Aim of this series: the share of S replaced by Se giving Cu3AsS4 (P-43m) a formation energy of -0.27 eV/atom within 0.01 eV/atom, found from runs with r2SCAN-L in VASP. Runs were possible only at 0, 25, 50, 75 and 100 %.

First run at 75 %: -0.18 eV/atom. Too high. With only one point the direction was not known, so a second run followed at 50 %, giving -0.20 eV/atom. Still short of the target after a step in the right direction, so the setting was moved on to 25 %. Result: -0.23 eV/atom. Since the last step had not gone far enough, the next run went further, to 0 %, and gave -0.26 eV/atom. The result lay within the tolerance, so the search stopped there.

The full list of runs, in order of execution, is given below.

| share replaced (%) | formation energy (eV/atom) |
|---|---|
| 75 | -0.18 |
| 50 | -0.20 |
| 25 | -0.23 |
| 0 | -0.26 |